For HfCl4 (P2/c), the biaxial strain in the (001) plane that gives a band gap of 4.271 eV, within 0.005 eV, is sought with SCAN calculations in VASP 6.6.1. The structures used here were relaxed with rev-vdW-DF2 in advance. Available settings for runs: -2, -1, 0, +1 and +2 %, and none in between.

Run one: 0 %, with 4.303 eV. One run cannot tell which way lowers the value. A run at +2 % gives 4.354 eV.

On a straight line through the last two points, the target lies at about -1.3 %. A run at the nearest setting, -1 %, gives 4.272 eV. The result lies within tolerance, and the search is complete after three runs.